Calculations with SevenNet-l3i5+D3(BJ) in SevenNet 0.13.0 were run on one candidate at a time to find which of 15 crystals of space group R3m had a maximum zone-centre phonon frequency without LO shift of 196.11 cm⁻¹, within 20.00 cm⁻¹. Values of volume per atom for each candidate, taken from earlier calculations, were as follows.

| candidate | volume per atom (Å³) |
|---|---|
| Al2SeS | 22.735 |
| Ga3In2As4N | 22.474 |
| ZnAlTlO4 | 12.025 |
| In2SeS | 28.328 |
| Cd2AsI | 32.570 |
| Cd3Hg4Se3S4 | 27.220 |
| Ga2SeS | 22.926 |
| BiSbTeSe2 | 28.758 |
| GaInCdO4 | 13.082 |
| MgZn3HgS5 | 21.263 |
| Cd2SeS | 26.973 |
| GaInSe2 | 26.908 |
| MgScGaO4 | 11.362 |
| BaCdSO | 21.323 |
| ZnSiN2 | 10.475 |

Earlier results for crystals of space group R3m showed that those with a larger volume per atom mostly had a lower maximum zone-centre phonon frequency without LO shift. This guided the choice of candidates.

Al2SeS was calculated first and gave 551.65 cm⁻¹.

To bring the value down toward the target, Cd2AsI was taken next for its larger volume per atom of 32.570 Å³. The result was 199.89 cm⁻¹.

Its result lay close enough to the target of 196.11 cm⁻¹, so this was the crystal that was looked for.